We search 12 crystals of space group I4/mmm for a shear modulus of 123.5 GPa, within 4.0 GPa, calculating one candidate at a time with PET-OMat-S in UPET 0.3.1. Earlier calculations provide the mean nearest-neighbour distance for each of the candidates, which we collect in the table below.

| candidate | mean nearest-neighbour distance (Å) |
|---|---|
| Sc5In2N7 | 2.25 |
| ZrNb2CN2 | 2.21 |
| Co2RuSi6 | 2.34 |
| Co2NiRuSi8 | 2.35 |
| Co5Ni4 | 2.46 |
| Zn5Te4S | 2.65 |
| CoSi2 | 2.36 |
| Na5Cd2As3 | 2.96 |
| MnFeNi2 | 2.52 |
| Mn2NiPd | 2.63 |
| LuPd2 | 2.89 |
| MgHf4ZnI2N6 | 2.30 |

Within crystals of space group I4/mmm, those with a larger mean nearest-neighbour distance have in earlier results mostly shown a lower shear modulus, so the mean nearest-neighbour distance serves as a guide when choosing among the candidates.

LuPd2 is calculated first, and its shear modulus is 24.7 GPa.

The value is too low. A smaller mean nearest-neighbour distance should help, so we take MgHf4ZnI2N6, whose mean nearest-neighbour distance is 2.30 Å, and obtain 57.2 GPa.

The result is too low, so we pick ZrNb2CN2, which has a smaller mean nearest-neighbour distance of 2.21 Å. Its calculation gives 143.0 GPa.

On a straight line through the last two points, the target corresponds to a mean nearest-neighbour distance of about 2.23 Å. We therefore take Sc5In2N7, whose mean nearest-neighbour distance of 2.25 Å is the closest left, and obtain 123.7 GPa.

This crystal satisfies the target of 123.5 GPa, which ends the search.